# Tuning the change in volume per atom of ZnSe (zinc blende) by pressure

At what pressure does ZnSe (zinc blende) have a change in volume per atom of −2.648 %, within 0.100 %? Calculations with Stillinger-Weber in LAMMPS answer this. Runs exist for 0.5, 1, 1.5 and 2 GPa only.

Starting at 1.5 GPa yields −2.306 %.

Too high, and with only one point the trend is unknown. A run at 1 GPa gives −1.564 %.

The last step went the wrong way, so the next run is on the other side, at 2 GPa. It gives −3.012 %.

The search ends without a match. The target of −2.648 % falls between the results for 1.5 GPa and 2 GPa, two neighbouring settings, and neither is within the tolerance. 1.5 GPa is closer, with −2.306 %, and a straight line between the results meets the target at about 1.74 GPa.

The table below gives every run in the sequence in which it was performed.

| pressure (GPa) | change in volume (%) |
|---|---|
| 1.5 | −2.306 |
| 1 | −1.564 |
| 2 | −3.012 |